The share of Cd replaced by Zn is adjusted until the lattice parameter a of Cd2TeSe (P-4m2) lies within 0.0200 Å of 4.5316 Å. Each run uses PBE as implemented in the unnamed code. Runs could be carried out at 0, 25, 50, 75 and 100 % and at no other setting.

At 25 %, the result is 4.4571 Å.

The first value falls below the target. A second run at 0 % is needed to find the direction, and it gives 4.5348 Å. With this result, the target of 4.5316 Å is met within the tolerance. The search is complete.